Task for Bi2TeSe2 (single layer): tune the biaxial strain in its plane until the ionisation energy hits 6.001 eV, within 0.006 eV. All runs use PBE in GPAW. The setup allows runs at -1.5, -0.75, 0, +0.75 and +1.5 % and at no other settings.

The run at 0 % gives 5.938 eV.

Too low so far, and the direction is unclear from a single run. We add a run at -1.5 %: 5.881 eV.

A straight line through the last two runs reaches the target at about +1.66 %. The nearest available setting is +1.5 %, and it gives 6.005 eV.

The value is close enough to 6.001 eV, so the search closes after three runs.

Below, every run from this note appears in the order of execution.

```
strain (%)  ionisation energy (eV)
0                            5.938
-1.5                         5.881
1.5                          6.005
```